## CuAgHgI4 (P222): steering its band gap with the biaxial strain in the (001) plane

The task is to find the biaxial strain in the (001) plane at which CuAgHgI4 (P222) has a band gap of 0.607 eV, within 0.003 eV. Calculations with PBE, run in VASP, provide the answer. The available runs cover -2, -1, 0, +1 and +2 % and nothing in between.

At 0 %, the first calculation yields 0.595 eV. To see which way the value moves after a first result that is too low, we add a run at -2 % and obtain 0.614 eV.

Drawing a straight line through the last two points puts the target near -1.3 %. The closest setting we can use is -1 %, and it yields 0.606 eV. This result falls inside the tolerance, and the search stops here.

The following table collects each run described so far, from first to last.

| strain (%) | band gap (eV) |
|---|---|
| 0 | 0.595 |
| -2 | 0.614 |
| -1 | 0.606 |